Using FLEUR at the LDA level, we search for the pressure that brings the minimum direct gap of CsPbI3 (cubic perovskite) to 1.017 eV within 0.020 eV. Before the present calculations, each structure was relaxed with PBEsol. We considered exclusively the values 0, 0.5, 1 and 2 GPa.

The first run, at 0 GPa, gives 1.185 eV. Here the first setting, taken from one end of the range, gave too high a result. Consequently, the search moves to 1 GPa, which gives 1.009 eV. The result agrees with the target of 1.017 eV within the tolerance, and the search is complete.